Which biaxial strain in the (001) plane gives CoCuAg2 (Pmm2) a density of 9.629 g/cm³? We accept any result within 0.020 g/cm³. To find out, we run EAM calculations in LAMMPS. Keep in mind that only a few settings are available. They are -3, -1.5, 0, +1.5 and +3 %.

Let us start with -1.5 %. The result is 9.745 g/cm³. The current value is too high. Here the physics helps, since stretching a crystal usually lowers its density. The next setting is therefore +1.5 %. It gives 9.501 g/cm³. Draw a straight line through the last two runs. It reaches the target at about -0.1 %. The nearest available setting is 0 %, which gives 9.625 g/cm³. This result is within the tolerance. No more runs are needed.